We determine the pressure for which the volume per atom of Cu2HIO (Pnma) comes to 12.0 Å³, within 0.3 Å³, by a sequence of calculations with PBEsol in the unnamed code. At settings other than 0, 4, 8 and 16 GPa, no runs could be done.

The calculation at 0 GPa serves as a starting point and gives 17.2 Å³. It is known that pressure lowers the volume per atom. With the current value too high, the search therefore moves to 8 GPa, where the result is 13.2 Å³. The change was in the right direction but insufficient, so the setting is moved further to 16 GPa. This gives 12.0 Å³. Since this value satisfies the tolerance, the search terminates after three runs.